Using r2SCAN calculations in VASP, one crystal at a time, we look among 14 crystals of space group Imm2 that contain nitrogen for a density of 11.5 g/cm³, within 0.3 g/cm³.

The mean atomic mass is already known for every candidate and is listed in the table below.

```
candidate     mean atomic mass (u)
Si2N2O                        20.0
Ti2VMoN2                      45.1
YAl3InN5                      35.5
Ta2W2CN3                      98.0
SrGe6N8                       42.4
TiNb3N2                       59.1
TiMoN2                        43.0
VWN2                          65.7
Al2GaN3                       27.6
Zr8TeSe3N8                    60.3
TaVN2                         65.0
Hf2Ti2NbC3N2                  61.0
ScAlInN3                      38.1
YSc3InN5                      40.9
```

Earlier results for crystals of space group Imm2 that contain nitrogen show that those with a higher mean atomic mass mostly have a higher density, and we use this to guide the choice among the candidates.

The search opens with Hf2Ti2NbC3N2, whose density is 9.2 g/cm³.

This is too low, so we turn to a crystal with a higher mean atomic mass: VWN2, whose mean atomic mass is 65.7 u. It gives 11.6 g/cm³.

This is the crystal we were looking for, and it took two runs to find it.